**Finding a crystal of the right electron affinity among films that contain germanium**

Using LDA in SIESTA, we calculate the electron affinity of 12 films that contain germanium one at a time until one reaches 6.534 eV, within 0.100 eV. Each candidate has already had its mean nearest-neighbour distance calculated, and these earlier results are summarised below.

<table>
<tr><th>candidate</th><th>crystal structure</th><th>film</th><th>mean nearest-neighbour distance (Å)</th></tr>
<tr><td>Ge5S4O6(0001)</td><td>–</td><td>10 Å, S at the surface</td><td>1.885</td></tr>
<tr><td>GeSnO4(010)</td><td>Cmmm</td><td>10.0 Å</td><td>1.935</td></tr>
<tr><td>CaSiGe(11-20)</td><td>R3m</td><td>9.7 Å</td><td>2.585</td></tr>
<tr><td>GeSnSe2(110)</td><td>Cmc2_1</td><td>4.2 Å</td><td>2.639</td></tr>
<tr><td>GeSn2C(11-20)</td><td>P3m1</td><td>7.9 Å</td><td>2.269</td></tr>
<tr><td>CdGe2Te3(11-20)</td><td>–</td><td>13 Å, Cd at the surface</td><td>2.784</td></tr>
<tr><td>Ge5Se4O6(0001)</td><td>–</td><td>10 Å, Se at the surface</td><td>1.953</td></tr>
<tr><td>BeGeAs2(11-20)</td><td>R3m</td><td>3.8 Å</td><td>2.240</td></tr>
<tr><td>Ge2PbTe3(11-20)</td><td>–</td><td>13 Å, Pb at the surface</td><td>2.892</td></tr>
<tr><td>VGe2Sb(11-20)</td><td>R3m</td><td>3.6 Å</td><td>2.408</td></tr>
<tr><td>GeO2(100)</td><td>rutile</td><td>6.7 Å</td><td>1.851</td></tr>
<tr><td>GeTe(11-20)</td><td>R3m</td><td>16.9 Å</td><td>2.796</td></tr>
</table>

Among films that contain germanium, a larger mean nearest-neighbour distance has mostly gone together with a smaller electron affinity in earlier results. This trend, which we apply only within films that contain germanium, guides our choice.

We start with Ge5S4O6(0001) and obtain an electron affinity of 4.235 eV. That is too low, so the next candidate should have a smaller mean nearest-neighbour distance: GeO2(100), with 1.851 Å, which gives 6.488 eV. This is the crystal we were looking for, so the search ends here after two runs.